# Search among crystals that contain aluminium for a target effective hole mass

The question for this part of the work was which of 9 crystals that contain aluminium reaches an effective hole mass of 1.3 mₑ, within 0.1 mₑ. We answered it with PBE calculations in CP2K 2026.2, one candidate after another. The band gap of each candidate is known from earlier calculations and is listed in the table below.

| candidate | structure | band gap (eV) |
|---|---|---|
| AlInSiGeO7 | P1 | 2.725 |
| TaAlSn2O6 | P4/mmm | 1.260 |
| Na2Al3AgO6 | C2/m | 2.105 |
| Al12BiSb2As3P6 | P1 | 0.724 |
| YScAlBiO6 | R3 | 2.490 |
| ZnAl2GeN4 | Pm | 1.406 |
| AlInP2 | P3m1 | 1.389 |
| ScAlO3 | R-3 | 4.360 |
| Al4SbAs3 | I-42m | 1.215 |

Within crystals that contain aluminium, earlier results show the band gap and the effective hole mass rising together for the most part, with a larger band gap mostly meaning a larger effective hole mass, and this informed the order of the search.

1. Our starting point was TaAlSn2O6, for which the calculation gave 0.4 mₑ.
2. This is too low, so we turned next to a crystal with a larger band gap, namely Na2Al3AgO6, whose band gap is 2.105 eV. It gave 1.1 mₑ.
3. From a linear estimate based on the last two results we expected the target near a band gap of 2.346 eV, so we took YScAlBiO6, the closest remaining candidate at 2.490 eV, and obtained 3.0 mₑ.

No crystal matching the target of 1.3 mₑ was found. According to the rule that steered the search and the values computed so far, the wanted crystal would have a band gap somewhere between 2.105 eV and 2.490 eV, and the untried candidates all lie outside this window. The result closest to it was Na2Al3AgO6's, at 1.1 mₑ, after three runs in all.